The question here is what strain along [1-100] under uniaxial stress brings the mean nearest-neighbour distance of Bi4As2Se3 (P-3m1) to 2.9162 Å, within 0.0010 Å. Runs with rev-vdW-DF2 in VASP 6.6.1 are used to find it. The settings covered by the runs are -1.5, -0.75, 0, +0.75 and +1.5 %. No other settings can be checked with this data.

The first run, at 0 %, gives 2.9189 Å. At this point the value is too high. The search continues on the side given by the fact that stretching a crystal usually moves its atoms apart, which leads to −1.5 % and a result of 2.9047 Å. The target lies between the results at −1.5 % and 0 %, so the next run is at −0.75 %, between the two. It gives 2.9117 Å. No available setting gives a result close enough to 2.9162 Å. The target lies between the results of two neighbouring settings, −0.75 % and 0 %, and neither is within the tolerance. 0 % comes closest, with 2.9189 Å. On a straight line between the two results, the target falls at about −0.28 %.